Which of the crystals that contain gallium has the wanted minimum direct gap

Among 8 crystals that contain gallium, which one has a minimum direct gap of 4.85 eV (within 0.10 eV)? We compute candidates singly with r2SCAN0 in VASP. The mean atomic mass is known beforehand for every candidate, as the table shows.

```
candidate     structure  mean atomic mass (u)
GaP         zinc blende                 50.35
AgGaS2            P-4m2                 60.43
Mg2GaIn3O8         R-3m                 42.20
YGaN2              R-3m                 46.66
Mg2Al3GaO8         R-3m                 23.38
GaAgSe2           P-4m2                 83.88
GaAgTe2           P-4m2                108.20
GaSb        zinc blende                 95.74
```

We let earlier results guide the choice: for crystals that contain gallium, the minimum direct gap is mostly smaller where the mean atomic mass is higher.

A first calculation for Mg2Al3GaO8 yields 7.89 eV. Too high, so we turn to a higher mean atomic mass and pick AgGaS2 (60.43 u). The result is 2.86 eV. Fitting a straight line to the last two results places the target at a mean atomic mass of about 45.77 u. YGaN2, at 46.66 u, is the closest of those left, and its result is 4.30 eV. A linear estimate from the last two results suggests a mean atomic mass of roughly 41.40 u. The closest remaining candidate is Mg2GaIn3O8 (42.20 u), which yields 4.87 eV. The result satisfies the target 4.85 eV, so the search ends here. It takes four runs.